For AlN (wurtzite), the shear modulus should come to 52.1 GPa, within 1.0 GPa. Calculations with PBEsol in VASP determine the share of N replaced by P needed. Calculations are available only at the following settings: 0, 16.7, 66.7, 83.3 and 100 %.

At 100 %, the result is 44.0 GPa. Starting at an extreme setting gave a value below the target. The remaining candidates therefore all lie on one side, and 66.7 % is tried next. The result is 56.6 GPa.

From the last two runs, a linear estimate gives about 79 %. The closest available setting, 83.3 %, yields 49.3 GPa. No setting meets the tolerance. The target of 52.1 GPa lies between the results for the neighbouring settings 66.7 % and 83.3 %, but neither is close enough. The nearer one is 83.3 %, with 49.3 GPa. A straight line between the two results reaches the target at about 77 %.

Each run mentioned so far appears in the table below, listed in the order of calculation.

| share replaced (%) | shear modulus (GPa) |
|---|---|
| 100 | 44.0 |
| 66.7 | 56.6 |
| 83.3 | 49.3 |